This page records a search for the biaxial strain in the (010) plane that brings the volume per atom of ZrHfTi2N4 (Pmmm) to 10.772 Å³ (tolerance 0.020 Å³), using PBE as implemented in Quantum ESPRESSO. Calculations are available only at -0.8, 0, +0.8 and +1.6 %.

The first run, at +1.6 %, gives 11.187 Å³. So far the value is too high. It is known that stretching a crystal usually gives it more volume. The search therefore continues with +0.8 %, and the result is 11.044 Å³. A straight line through the last two runs reaches the target at about -0.72 %. The nearest available setting, -0.8 %, gives 10.761 Å³. The tolerance is satisfied with this run, which concludes the search after three runs.